# Matching a wanted minimum direct gap among crystals that contain phosphorus

Which of 14 crystals that contain phosphorus has a minimum direct gap of 1.420 eV, to within 0.100 eV? We calculate the minimum direct gap with WC in PySCF, one candidate at a time. We did not relax the structures with the same method: that step had already been done with PBE. Each candidate's mean atomic mass is already available. The table below collects these values.

| candidate | mean atomic mass (u) |
|---|---|
| AlInP2 (R3m) | 51 |
| GaP (zinc blende) | 50 |
| Al3As2P (I-4m2) | 44 |
| BaCd2P2 (P-3m1) | 85 |
| AlIn3As2P2 (Amm2) | 73 |
| InP (wurtzite) | 73 |
| BP (zinc blende) | 21 |
| GaBP2 (P-4m2) | 36 |
| AlP (zinc blende) | 29 |
| Al4SbAsP2 (Pmm2) | 46 |
| Al6GaBP8 (P-42m) | 31 |
| InP (zinc blende) | 73 |
| AlBP2 (P-4m2) | 25 |
| Al2AsP (R3m) | 40 |

Earlier results for crystals that contain phosphorus show that those with a higher mean atomic mass mostly have a smaller minimum direct gap. We use this to guide the choice.

We begin with BaCd2P2, for which the calculation gives 0.518 eV. This is too low, so we turn to a crystal with a lower mean atomic mass: AlIn3As2P2, whose mean atomic mass is 73 u. It gives 0.280 eV. Here the rule of thumb fails: the result for AlIn3As2P2 moved away from the target. The mean atomic mass alone does not fix the outcome, and we keep searching. We fall short of the target, so the next candidate is GaP, with a lower mean atomic mass of 50 u. Its result is 1.418 eV. That is close enough to the target of 1.420 eV, so this crystal is our answer.